The following runs, performed with HSEsol in VASP, seek the strain along [100] under uniaxial stress that brings the band gap of SiO2 (C222_1) to 7.330 eV, with a tolerance of 0.005 eV. The structural parameters on which these values rest were obtained in an earlier relaxation with PBEsol. Calculations are available only at the following settings: -2, -1, 0, +1 and +2 %.

A first calculation at 0 % returns 7.350 eV. The value is too high, and one run alone does not indicate how the setting should change. A second calculation at +1 % yields 7.332 eV. This value meets the target of 7.330 eV within the tolerance, which concludes the search.